Finding the biaxial strain in the (001) plane that gives TaNbW2 (P2/m) the wanted Fermi velocity

At which biaxial strain in the (001) plane does the Fermi velocity of TaNbW2 (P2/m) reach 5.859 ×10⁵ m/s, within 0.030 ×10⁵ m/s? To answer this, we ran r2SCAN calculations in VASP. We only have calculations at -2.4, -1.6, -0.8 and 0 %, so those are the settings to choose from.

A first calculation at 0 % comes out at 5.564 ×10⁵ m/s.
At the end of the range, the first run gave a value that is too low. That leaves settings on one side only. Next is −1.6 %, which gives 5.861 ×10⁵ m/s.
That result is within the tolerance, which ends the search.
Between the runs, an interpolated estimate for exactly 5.859 ×10⁵ m/s is about −1.589 %.